## Tuning the band gap of Ga2In3P5 (I-4m2) by share of Ga replaced by Al

At which share of Ga replaced by Al does the band gap of Ga2In3P5 (I-4m2) reach 1.08 eV, within 0.02 eV? This was determined by PBEsol calculations in Quantum ESPRESSO. The setting may take the values 0, 25, 50, 75 and 100 % and no others.

The first run, at 75 %, gives 1.15 eV. The value is too high. To establish which way to move, a further run is made at 100 %, with the result 1.20 eV. Fitting a straight line to the two most recent points suggests about 40 %. The closest setting that can be used is 50 %, where the result is 1.09 eV. This value meets the target within the tolerance, and the search is therefore complete.